Using ABINIT with WC, the Fermi velocity was computed candidate by candidate to find which of 8 crystals that contain cobalt comes to 1.79 ×10⁵ m/s within 0.10 ×10⁵ m/s. Structural relaxation had been carried out separately with PBE, prior to the calculations reported here. Below, the candidates are listed together with their mean atomic mass, which is known beforehand.

```
candidate           mean atomic mass (u)
CoSi2 (fluorite)                   38.37
CoSi (CsCl type)                   43.51
CoSi2 (I4/mmm)                     38.37
CoSi (zinc blende)                 43.51
CoSi (rock salt)                   43.51
CoSi2 (P6/mmm)                     38.37
CoRu2Sn (Heusler)                  94.95
TaCoIrRu (Pmmm)                   133.29
```

The choice of candidates was guided by earlier results for crystals that contain cobalt, in which those with a higher mean atomic mass mostly show a lower Fermi velocity.

To begin, CoSi2 (P6/mmm) is taken, giving a Fermi velocity of 3.56 ×10⁵ m/s.

The value lies above the target. The search therefore moves to CoRu2Sn, whose mean atomic mass of 94.95 u is higher, and obtains 1.73 ×10⁵ m/s.

This matches 1.79 ×10⁵ m/s within the tolerance, and the search ends with this crystal.